The question addressed is which biaxial strain in the (0001) plane brings the in-plane stress of Co3Ir (P-6m2) to -5.7 GPa, within 1.0 GPa. Answers are obtained from PBEsol calculations carried out in VASP. Within this study, a crystal can be evaluated at -2, -1, +1 and +2 % only.

Starting at -2 %, one obtains -13.2 GPa. So far the value is too low. It is known that more stretching needs more tensile stress. The search therefore moves to +1 %, and the result is 5.4 GPa. According to a linear estimate based on the last two runs, the target should be met at about -0.8 %. At -1 %, the nearest setting that can be used, the result is -6.2 GPa. This agrees with the target of -5.7 GPa within the tolerance, and the search ends after three runs.